For AlGaIn2O6 (P-6m2), we search for the biaxial strain in the (0001) plane that gives a maximum zone-centre phonon frequency without LO shift of 745 cm⁻¹, within 1 cm⁻¹. Each run uses PBEsol in VASP 6.6.1. Only 0, +1.2, +2.4 and +3.6 % are available as settings for the runs.

At +1.2 %, the first calculation yields 725 cm⁻¹.

The result falls short, and a single run does not tell us which way to move. A run at +3.6 % gives 745 cm⁻¹. The result falls within the tolerance, and we stop after two runs.